Calculations with PBE in VASP were performed for one candidate at a time, to identify which of 13 crystals that contain cadmium has an elastic constant C11 of 83.1 GPa within 2.0 GPa.

Values of the volume per atom from earlier calculations are collected below for all candidates.

| candidate | volume per atom (Å³) |
|---|---|
| MnCdSe2 (R3m) | 27.7 |
| CdPbF4 (P4/mmm) | 15.7 |
| TaCdSe2 (P-6m2) | 24.1 |
| Cd2AsI (P3m1) | 36.0 |
| Li6CdCl8 (Fm-3m) | 19.1 |
| BeCdSeS (P3m1) | 21.4 |
| ZnBeCdS3 (P3m1) | 20.0 |
| CaZn6CdS8 (P-42m) | 22.1 |
| CdSe (rock salt) | 23.7 |
| CdCu (CsCl type) | 16.5 |
| ZnCdHgS3 (P3m1) | 24.3 |
| HfCdO3 (R32) | 13.5 |
| MgCdSe2 (R3m) | 28.3 |

The choice of candidates relied on earlier results for crystals that contain cadmium, in which the elastic constant C11 is mostly lower where the volume per atom is larger.

The search starts with CdSe, which gives 103.5 GPa. This is above the target, so a crystal with a larger volume per atom was chosen next: MnCdSe2, whose volume per atom is 27.7 Å³. It gives 71.5 GPa. A straight line through the last two results puts the target at a volume per atom of about 26.2 Å³. Of the remaining candidates, ZnCdHgS3 (24.3 Å³) comes nearest and gives 84.1 GPa. This crystal is the one sought, and the search ends after three runs.